# Searching crystals that contain niobium for a wanted density of states near the Fermi level

The aim is to find, among 9 crystals that contain niobium, one with a density of states near the Fermi level of 0.86 states/eV per atom, within 0.01 states/eV per atom. We calculate the density of states near the Fermi level for one candidate at a time with PBEsol in SIESTA. The table below lists the mean nearest-neighbour distance of each candidate, as found in earlier calculations.

```
candidate           mean nearest-neighbour distance (Å)
NbAl2CoNi2 (Amm2)                                 2.494
NbAu2 (P6/mmm)                                    2.690
BaSrNb2O6 (P4/mmm)                                2.192
Nb2CO (R-3m)                                      2.194
HfNbCN (R3m)                                      2.233
NbGe2 (P6_222)                                    2.670
NbAg (R-3m)                                       2.819
Ta2NbC3 (P-62m)                                   2.162
Nb5Te4 (I4/m)                                     2.804
```

Earlier results for crystals that contain niobium show that those with a larger mean nearest-neighbour distance mostly have a higher density of states near the Fermi level. This helps decide which candidate to try next.

The search begins with NbAl2CoNi2, at 0.58 states/eV per atom. Too low. We move to a larger mean nearest-neighbour distance and try NbAg (2.819 Å), which gives 0.86 states/eV per atom. That matches the target of 0.86 states/eV per atom, so the search ends here.